The question here is which of 8 crystals of space group Immm has a minimum direct gap of 0.736 eV, within 0.050 eV, with the minimum direct gap calculated for one candidate at a time at the PBEsol level in VASP 6.6.1. The crystal structures used here had previously been relaxed with PBE.

The table below gives the mean atomic mass of each candidate, which is known beforehand.

| candidate | mean atomic mass (u) |
|---|---|
| YIn2N3 | 60 |
| Li2PdO2 | 30 |
| Pb3Se2S | 135 |
| Lu2YN3 | 80 |
| Pb3TeSe2 | 151 |
| Sc4InN5 | 36 |
| Sc3Al2N5 | 26 |
| Mg2ZnO3 | 27 |

Earlier results for crystals of space group Immm show that those with a higher mean atomic mass mostly have a smaller minimum direct gap, and this trend guided the choice of candidates.

1. Pb3Se2S is taken as the first candidate and yields 0.348 eV.
2. The value lies below the target, which points to a candidate whose mean atomic mass is lower. For Lu2YN3, with 80 u, the result is 0.633 eV.
3. Joining the last two results by a straight line suggests a mean atomic mass near 60 u. The nearest remaining candidate is YIn2N3, with 60 u, for which the result is 0.468 eV.
4. Against expectation, YIn2N3 takes the search further from the target, showing that the mean atomic mass does not account for everything. As the result falls short of the target, the search turns to a crystal with a lower mean atomic mass, namely Sc4InN5 (36 u), and obtains 0.732 eV.

This crystal is therefore the one that was sought, and the search ended there.